Goal: among 13 films that contain germanium, find one with a work function of 3.997 eV within 0.040 eV. Each candidate is calculated in turn with PBE using GPAW. Known values of the mean nearest-neighbour distance, from earlier calculations, for each candidate:

```
candidate	crystal structure	film	mean nearest-neighbour distance (Å)
WSiGe(001)	–	8 Å, Ge at the surface	2.633
HfPtGe2(100)	Pmn2_1	3.9 Å	2.557
Si3Ge2C(100)	I-4m2	5.5 Å	2.184
Si2GeC(010)	Cm	5.2 Å	2.007
PdPtGe2(100)	Pmn2_1	7.4 Å	2.494
NiRuSiGe(001)	P2_1/m	12.9 Å	2.352
AuGe2SbTe5(11-20)	P3m1	8.5 Å	2.757
Co3PdGe4(100)	C2/m	5.8 Å	2.377
SrSc2HfGe2(100)	I4mm	8.5 Å	2.821
Pd2SiGe(100)	Pmn2_1	7.0 Å	2.436
PtGe(100)	Pnma	8.7 Å	2.503
W3Si4Ge2(001)	–	12 Å, Ge at the surface	2.623
GeSn(100)	Fmmm	5.5 Å	2.684
```

For films that contain germanium, a larger mean nearest-neighbour distance has mostly gone with a smaller work function in earlier results. The choice is guided by that.

Starting with PdPtGe2(100) gives 4.589 eV.

Since the result exceeds the target, GeSn(100) follows, with a larger mean nearest-neighbour distance of 2.684 Å, and yields 4.013 eV.

The search ends here, after two runs: this crystal meets the target, 3.997 eV.